Searching among crystals that contain iron for a chosen Fermi velocity

Using VASP with TPSS, we calculate the Fermi velocity of 11 crystals that contain iron one at a time, until one reaches 3.27 ×10⁵ m/s within 0.06 ×10⁵ m/s. Before these calculations, the structures were relaxed with a different method, PBEsol. Below, the candidates are listed with their mean atomic mass, which we know beforehand.

| candidate | structure | mean atomic mass (u) |
|---|---|---|
| Fe2CoPd | Cmmm | 69.3 |
| Fe2CoCu | Cmmm | 58.5 |
| FeCo3 | Pmm2 | 58.2 |
| FeCo | WC type | 57.4 |
| InFeCo2 | Heusler | 72.1 |
| Fe2GeP | P-6m2 | 53.8 |
| MnFeNiPt | Pmmm | 91.1 |
| Mn2FePd | P4/mmm | 68.0 |
| FeNi | WC type | 57.3 |
| Fe2CoNi | Cmmm | 57.3 |
| FePd | NiAs type | 81.1 |

Earlier results for crystals that contain iron show that those with a higher mean atomic mass mostly have a higher Fermi velocity. We use this to guide the choice of candidates.

We start the search with InFeCo2 and obtain 5.89 ×10⁵ m/s.

We are above the target, and a crystal with a lower mean atomic mass comes next: Fe2GeP, at 53.8 u. Its result is 2.28 ×10⁵ m/s.

The last two results give a linear estimate. The target should lie at a mean atomic mass of about 58.8 u. Among those left, Fe2CoCu is closest at 58.5 u. It yields 3.26 ×10⁵ m/s.

This is close enough to the target, so we have found the crystal in question.